## Finding the pressure that gives Mo3Sb7 (Im-3m) a chosen lattice parameter a

Calculations with PET-OMat-S in UPET seek the pressure at which the lattice parameter a of Mo3Sb7 (Im-3m) equals 9.64 Å, within 0.01 Å. Runs can be made at 0, 1, 2, 3 and 4 GPa only.

The first run, at 4 GPa, gives 9.54 Å.

The last result was too low. In general, pressure usually shortens the lattice parameters. This led to 2 GPa as the next setting, with a result of 9.60 Å.

The last two runs define a straight line. It meets the target at about 0.7 GPa. The next run is at 1 GPa, the nearest setting. The result is 9.63 Å.

The result lies within the tolerance. No further runs were needed.